Which pressure brings the lattice parameter a of BaGa2As2 (P2_1/c) to 7.33 Å within 0.01 Å? PET-OMAD-S runs in UPET decide it. Only 0, 1.5, 3 and 4.5 GPa are available as settings.

Beginning at 0 GPa: 7.43 Å.

So far the value is too high. It is known that pressure usually shortens the lattice parameters, so the next run uses 3 GPa and gives 7.25 Å.

By a linear estimate the target lies at about 1.7 GPa. Next run at 1.5 GPa, the nearest setting: 7.33 Å.

The target of 7.33 Å is met within tolerance, so the search stops here.